At which biaxial strain in the (001) plane does the density of ZrW2 (cubic Laves) come to 13.66 g/cm³, within 0.02 g/cm³? We answer this with calculations using MACE-MPA-0 in MACE. The setup permits runs at -3.6, -2.4, -1.2 and 0 %. No intermediate or further settings enter the calculation.

The first run, at −2.4 %, gives 13.80 g/cm³. The current value is too high. Since stretching a crystal usually lowers its density, the search moves to −1.2 %, which gives 13.65 g/cm³. The value falls within the tolerance. We stop the search.